To determine at which biaxial strain in the (001) plane the strain normal to the plane of PdBi2 (I4/mmm) comes to 1.756 % (within 0.300 %), we performed a series of PBE+D3(BJ) calculations with the unnamed code. Runs can be carried out only at -2.4, -1.2, +1.2 and +2.4 %, with no intermediate settings.

The search starts at +2.4 % with a result of -2.705 %.

It is known that a crystal that is stretched in a plane usually gets thinner across it. As the value reached so far is too low, the search moves to the side this points to, where -1.2 % gives 1.572 %. This value is within the tolerance, so the search ends after two runs.